Strain along [001] under uniaxial stress and the volume per atom of TiS2 (Fd-3m)

The strain along [001] under uniaxial stress required for TiS2 (Fd-3m) to have a volume per atom of 19.542 Å³, within a tolerance of 0.009 Å³, is found through a series of r2SCAN calculations in VASP 6.6.1. Calculations are available only at the settings -2.4, -1.6, -0.8 and 0 %.

A first calculation at 0 % yields 19.664 Å³.

Physical reasoning fixes the next step. The present value is too high, and stretching a crystal usually gives it more volume, so the search continues with -1.6 %, giving 19.547 Å³.

This value lies within the tolerance of the target, so the search stops here.